Which share of Si replaced by Ga gives SiGeC (C2/m) a lattice parameter a of 11.42 Å, within 0.01 Å? To find out, we ran PET-OMAD-S calculations in UPET 0.3.1 at several settings. Only the settings 0, 8.33, 12.5 and 25 % were available for the runs.

A first calculation at 25 % gives a value of 11.50 Å.

With the first run at the extreme setting and its value too high, there is no room to move outward. The search proceeds with 8.33 % and obtains 11.39 Å.

From a straight line through the latest two values, the target falls at roughly 12.9 %. Running the nearest setting, 12.5 %, gives 11.42 Å.

Since this matches the target of 11.42 Å within the tolerance, no further runs are needed.